Calculations with HSEsol in VASP determine the biaxial strain in its plane at which BiSbTe2Se (single layer) has an electron affinity of 4.696 eV, to within 0.020 eV. Geometry relaxation was done separately, with PBE. Runs are available only at -1, 0, +1 and +2 %.

At 0 % the result is 4.552 eV.

Too low. With one run the direction is unknown, so a second run is made at +1 %: 4.704 eV.

The target is 4.696 eV, and this result is within tolerance. The search ends after two runs.